Adjusting the density of AlBPN (R3m) by varying the biaxial strain in the (0001) plane

The task is to find the biaxial strain in the (0001) plane at which AlBPN (R3m) has a density of 2.984 g/cm³, allowing a deviation of 0.010 g/cm³. To do so, we perform calculations with PBEsol in VASP. Only the settings -1, 0, +1 and +2 % are available for the calculations.

At 0 %, the calculated value is 3.003 g/cm³. Our result is too high, and we use what is known to decide the next step. As stretching a crystal usually lowers its density, the appropriate setting is +2 %. With it we obtain 2.904 g/cm³. Since the results at 0 % and +2 % enclose the target, the next run is at +1 %, between the two. The result is 2.953 g/cm³. At this stage we have tried the neighbouring settings 0 % and +1 %. The target of 2.984 g/cm³ lies between their results, but neither falls within the tolerance, so the search stops here. The nearest result belongs to 0 % and equals 3.003 g/cm³. A linear estimate places the target at roughly +0.4 %.